The aim is to find, by calculation with PBEsol in the unnamed code, the biaxial strain in the (001) plane for which the in-plane stress of RuOsB4 (Pmm2) equals 9.7 GPa within 1.0 GPa. Calculations are available at -2, -1, +1 and +2 % and at no other settings.

We begin at -2 %, where the calculation yields -15.0 GPa. So far the result is too low. It is known that more stretching needs more tensile stress, and this points the search toward -1 %. The value there is -7.1 GPa.

A straight line through the last two runs reaches the target at about +1.1 %. The nearest available setting is +1 %, which gives 6.5 GPa. Still short of the target after a step in the correct direction, the search continues at +2 %, which gives 12.3 GPa. Although the results for the neighbouring settings +1 % and +2 % enclose the target of 9.7 GPa, both remain outside the tolerance. The best of them is +2 %, which gives 12.3 GPa. By linear interpolation the target would be reached at about +1.6 %.